## CoAg3 (Pmm2): adjusting strain along [100] under uniaxial stress to reach a wanted volume per atom

To see at which strain along [100] under uniaxial stress CoAg3 (Pmm2) attains a volume per atom of 15.223 Å³, within 0.020 Å³, we run a sequence of calculations with PBEsol in VASP. The calculations are limited to a fixed set of settings, namely -3, -1.5, 0, +1.5 and +3 %, and no values in between are available.

We begin at -3 % and obtain 15.053 Å³. The value so far is too low. Since stretching a crystal usually gives it more volume, the next setting should lie on the side this indicates, and so we take 0 %, which gives 15.223 Å³. This is within the tolerance, and the search is complete after two runs.